## The biaxial strain in the (010) plane that gives Ta2WMoS8 (Pmm2) a chosen mean nearest-neighbour distance

At what biaxial strain in the (010) plane does the mean nearest-neighbour distance of Ta2WMoS8 (Pmm2) come to 2.404 Å, within a tolerance of 0.001 Å? Calculations with r2SCAN+D3(BJ) in VASP are used to find out. For this question the available runs cover -3, -2, -1 and 0 % only.

Starting at 0 %, the calculation gives 2.422 Å. So far the result is too high. It is known that stretching a crystal usually moves its atoms apart, so -2 % is the natural next step, and it gives 2.409 Å. A straight line through the last two runs reaches the target at about -2.8 %. The nearest available setting is -3 %, which gives 2.403 Å. This meets the target of 2.404 Å within the tolerance, and the search is complete.